## Finding a crystal with a given Debye temperature among crystals that contain phosphorus

This page records a search among 11 crystals that contain phosphorus for a Debye temperature of 365.3 K, with a tolerance of 5.0 K. Each candidate is calculated in turn with PET-OMat-S in UPET. We already have the mean nearest-neighbour distances of all the candidates from earlier work:

<table>
<tr><th>candidate</th><th>structure</th><th>mean nearest-neighbour distance (Å)</th></tr>
<tr><td>Al2In2BiP3</td><td>Amm2</td><td>2.499</td></tr>
<tr><td>In2CdSnP4</td><td>I-42m</td><td>2.561</td></tr>
<tr><td>In4SbAsP2</td><td>R3m</td><td>2.633</td></tr>
<tr><td>AlGa2As2P</td><td>Imm2</td><td>2.423</td></tr>
<tr><td>Al3AgAsPTe2</td><td>I2_12_12_1</td><td>2.531</td></tr>
<tr><td>Li4Zn4AsP3</td><td>P-43m</td><td>2.505</td></tr>
<tr><td>GaIn2P3</td><td>P3m1</td><td>2.478</td></tr>
<tr><td>Ga2In4As3P3</td><td>Cm</td><td>2.489</td></tr>
<tr><td>AlIn2P3</td><td>I-4m2</td><td>2.485</td></tr>
<tr><td>CsTi2P2</td><td>I4/mmm</td><td>2.745</td></tr>
<tr><td>Ca2PH</td><td>P3m1</td><td>2.534</td></tr>
</table>

Among crystals that contain phosphorus, a larger mean nearest-neighbour distance has mostly gone with a lower Debye temperature in earlier results. We use this to choose the next candidate.

The search begins with AlIn2P3, giving 344.7 K. This is below the target, so we move to a crystal with a smaller mean nearest-neighbour distance, namely GaIn2P3 (2.478 Å), which gives 317.9 K. For GaIn2P3, the result moves away from the target, which the rule of thumb did not lead us to expect. Other factors besides the mean nearest-neighbour distance must play a part, so the search goes on. Since the value is too low, a crystal with a smaller mean nearest-neighbour distance comes next. That is AlGa2As2P, at 2.423 Å, and it yields 364.2 K. That makes this the crystal we were after, and the search is complete.